Finding the right strain along [110] under uniaxial stress for the maximum zone-centre phonon frequency without LO shift of BiClO (P4/nmm)

Which strain along [110] under uniaxial stress puts the maximum zone-centre phonon frequency without LO shift of BiClO (P4/nmm) at 456.4 cm⁻¹, allowing 1.0 cm⁻¹ either way? Runs with PBE+D3(BJ) in VASP provide the answer. Runs were possible at a fixed set of values, namely 0, +1.5, +3 and +4.5 %.

A first run at +4.5 % returns 447.1 cm⁻¹.

Starting at one end of the range gave a value below the target. The search can now only go in one direction. It continues with +3 %. The result there is 453.1 cm⁻¹.

Drawing a straight line through the last two results points to about +2.2 %. The closest setting we can use is +1.5 %. It gives 460.1 cm⁻¹.

The target of 456.4 cm⁻¹ sits between two neighbouring settings, +1.5 % and +3 %. Both results stay outside the tolerance. So the search ends without a hit. The closest result belongs to +3 %: 453.1 cm⁻¹. A straight line between the two points meets the target at about +2.3 %.